# Finding the strain along [110] under uniaxial stress that gives CsCl (rock salt) a chosen transverse strain

Our task is to find the strain along [110] under uniaxial stress for which the transverse strain of CsCl (rock salt) comes to -0.3 %, allowing a deviation of 0.1 %. The calculations are done with PET-OMAD-S in UPET. Runs were not possible at arbitrary settings. We could use -2, -1, +1 and +2 % and no others.

At -2 %, the starting point, the calculation yields 0.7 %.

The result so far is too high. Since a crystal that is stretched in one direction usually shrinks across it, the next setting should lie on the side that corrects this, so we ran -1 %, which gave 0.4 %.

A straight line through the last two runs reaches the target at about +1.3 %. The nearest available setting is +1 %, which gives -0.4 %.

That is close enough to the target of -0.3 %, and no further runs were needed. In total the search took three runs.